The question is at which biaxial strain in the (001) plane the in-plane stress of LaP (rock salt) reaches -4.98 GPa, within 0.40 GPa. We answer it with PET-OMat-S calculations in UPET. Each run must use one of the settings -2.4, -1.2, +1.2 and +2.4 %. Other settings are not available.

We start at +1.2 % and obtain 1.90 GPa. Known from physics: more stretching needs more tensile stress. With the current value too high, the search moves to -2.4 % and obtains -4.78 GPa. The target is reached within the tolerance after two runs, and the search is complete.